The task is to find a strain along [001] under uniaxial stress for ZrO2 (P4_2/nmc). At that strain along [001] under uniaxial stress, the minimum direct gap should be 5.83 eV, within 0.02 eV. Calculations with HSE06@PBE in GPAW 26.7.0 answer this. A separate method was used for the structures. They were relaxed with PBEsol first. The settings at which a calculation may be performed are restricted to -3, -1.5, 0, +1.5 and +3 %.

The first run is at 0 %. It gives 6.19 eV.
The value is too high. With one run, the direction is open. A second run at +3 % yields 6.25 eV.
The last change moved away from the target. The next run goes the other way, to −3 %. It yields 5.83 eV.
The run at −3 % gives 5.83 eV. This meets the target of 5.83 eV. The search took three runs.